Using SevenNet with SevenNet-l3i5, we calculate the elastic constant C12 of 10 crystals that contain calcium one at a time, until one reaches 64 GPa within 4 GPa.

Earlier calculations provide the mean nearest-neighbour distance of every candidate, which we collect here.

```
candidate   structure  mean nearest-neighbour distance (Å)
SrCaCu2O4      P4/mmm                               2.1099
SrCa2Sb2        P-3m1                               3.2224
CaHf2PbO6      P4/mmm                               2.2338
Ca3HgO4        P4/mmm                               2.4065
CaZrCu2Sn2        R3m                               2.6987
SrCaCu2S4      P4/mmm                               2.5062
CaZnCdO3         P3m1                               2.1143
BaCaRu2O6      P4/mmm                               2.1390
SrCaCu2Se4     P4/mmm                               2.6331
CaLiAlCu        F-43m                               2.8651
```

The choice is guided by what earlier results show for crystals that contain calcium. Within this group, a larger mean nearest-neighbour distance mostly comes with a lower elastic constant C12.

1. The calculation for CaZnCdO3 comes first and gives 76 GPa.
2. This is too high, so we turn to a crystal with a larger mean nearest-neighbour distance: CaHf2PbO6, whose mean nearest-neighbour distance is 2.2338 Å. It gives 82 GPa.
3. Against our rule of thumb, CaHf2PbO6 takes us away from the target. Other factors besides the mean nearest-neighbour distance must matter, and we proceed with the search. We are above the target, and a crystal with a larger mean nearest-neighbour distance comes next: Ca3HgO4, at 2.4065 Å. Its result is 65 GPa.

The result lies within the tolerance, which makes this the crystal sought. No further candidates need to be checked.